For Si3GeC6 (Cm), the biaxial strain in the (001) plane is sought at which the strain normal to the plane equals -0.6 % to within 0.1 %. The runs use PBE in Quantum ESPRESSO 7.5. Calculations can be done at -2, -1, +1 and +2 % and at no other setting.

The first value, obtained at -1 %, is 0.7 %.

It is known that a crystal that is stretched in a plane usually gets thinner across it. With the current value too high, the search continues at +2 %, which yields -1.2 %.

A linear estimate from the last two runs puts the target at about +1.1 %. The nearest available setting, +1 %, gives -0.6 %.

The run at +1 % gives -0.6 %, which meets the target. The search took three runs.